Locating the biaxial strain in the (0001) plane at which Fe3CoNiPt (P3m1) reaches a target maximum atomic spin moment

Search over biaxial strain in the (0001) plane for Fe3CoNiPt (P3m1). Goal: maximum atomic spin moment 2.539 μB ± 0.007 μB. Each run uses PBEsol in the unnamed code. The crystal structures were relaxed beforehand with LDA. Runs are available only at -2.25, -1.5, -0.75 and 0 %.

Run 1 at 0 % yields 2.579 μB. Run one sat at the edge of the available settings and came out too high. With one side left to search, -1.5 % is next. Result: 2.486 μB. From a straight line through the two latest results, the target is expected near -0.65 %. At -0.75 %, the nearest setting available, the result is 2.538 μB. The target is 2.539 μB, and this result is within tolerance. The search ends after three runs.